The task is to set the biaxial strain in its plane so that the mean nearest-neighbour distance of WMoSe4 (single layer) is 2.5577 Å, give or take 0.0020 Å. We use Stillinger-Weber calculations in LAMMPS. Only the following settings are possible for the runs: 0, +1, +2 and +3 %.

The first run is at 0 %. It gives 2.5171 Å. The result was too low, so the setting had to change. From physics, stretching a crystal usually moves its atoms apart. This points to +1 %, which gave 2.5308 Å. The last two runs give a linear estimate of about +3.0 %. The nearest available setting is +3 %. It gives 2.5564 Å. This result is within the tolerance. The search took three runs in total.